# On finding a specified band gap among crystals of space group Cm

This section searches 11 crystals of space group Cm for a band gap of 3.60 eV within 0.10 eV, calculating one candidate at a time with LDA in SIESTA 5.4.2. The crystal structures had previously been relaxed with PBEsol.

The mean atomic mass of each candidate is already known and is listed in the following table.

<table>
<tr><th>candidate</th><th>mean atomic mass (u)</th></tr>
<tr><td>Mg2Al3GaO8</td><td>23</td></tr>
<tr><td>GaAl3N4</td><td>26</td></tr>
<tr><td>HfSi3Ge2N8</td><td>37</td></tr>
<tr><td>Al5Ga3As5N3</td><td>48</td></tr>
<tr><td>Si3Ge3SnC</td><td>54</td></tr>
<tr><td>Ni2Pt4IrRuSi8</td><td>88</td></tr>
<tr><td>Ga2In3N5</td><td>55</td></tr>
<tr><td>RuWMoO8</td><td>46</td></tr>
<tr><td>Al2SiGeO7</td><td>24</td></tr>
<tr><td>YSc3GaN5</td><td>36</td></tr>
<tr><td>In2CuAg9Sn4</td><td>109</td></tr>
</table>

In earlier results for crystals of space group Cm, the mean atomic mass and the band gap mostly move in opposite directions, a higher mean atomic mass corresponding to a smaller band gap. This trend directs the search. For RuWMoO8, the first candidate, the calculation gives 0.00 eV. The result falls short of the target. The next candidate is therefore Al2SiGeO7, whose mean atomic mass is lower at 24 u. Its result is 3.53 eV. This is the crystal that was looked for, and the search stops here.